# Tuning the volume per atom of SiC (wurtzite) through the strain along [0001] under uniaxial stress

The question is at what strain along [0001] under uniaxial stress the volume per atom of SiC (wurtzite) equals 10.30 Å³, give or take 0.01 Å³. Each run is an r2SCAN calculation in GPAW. Keep in mind that runs are restricted to -1.5, -1, -0.5 and 0 %.

We start at 0 % and get 10.39 Å³.
So far the result is too high. We know that stretching a crystal usually gives it more volume. That points to -0.5 %, which gives 10.34 Å³.
A linear estimate from the last two points puts the target near -0.90 %. We run the closest available setting, -1 %, and get 10.30 Å³.
This meets the target, and we stop.